The aim is to find the biaxial strain in the (0001) plane that brings the volume per atom of LuAlO3 (R3c) to 10.138 Å³, with a tolerance of 0.020 Å³. Runs were done with PET-MAD-S 1.6 in UPET. Only a fixed set of settings can be used for the runs, namely -0.8, 0, +0.8 and +1.6 %.

A first calculation was made at 0 %, giving 10.040 Å³. The value so far is too low. Since stretching a crystal usually gives it more volume, the next run uses +0.8 %, which gives 10.142 Å³. This falls within the tolerance, so the search is complete after two runs.